At which pressure does the mean nearest-neighbour distance of Au2Bi (cubic Laves) reach 2.9259 Å, within 0.0020 Å? PBEsol calculations in VASP answer this. The answer is limited to the computed settings, which are 0, 2, 4 and 6 GPa.

First run: 0 GPa, giving 2.9695 Å. So far the value is too high. It is known that pressure usually brings the atoms closer together. Accordingly 2 GPa is tried next and yields 2.9544 Å. The last two results, joined by a straight line, point to about 5.8 GPa. At 6 GPa, the nearest setting, the result is 2.9270 Å. This satisfies the tolerance. No more settings are tried.